At which strain along [001] under uniaxial stress does the transverse strain of Mn2TeSe (P4/mmm) come to −0.652 %, within 0.060 %? Calculations with PET-OMat-S, run in UPET, are used to settle this. Runs are possible only at the following settings: -3, -1.5, +1.5 and +3 %.

The first run, at −1.5 %, gives 0.309 %.
The value obtained so far is too high. Because a crystal that is stretched in one direction usually shrinks across it, the search moves to +3 %, which gives −0.620 %.
With this, the target of −0.652 % is met within the tolerance, and no further runs are needed.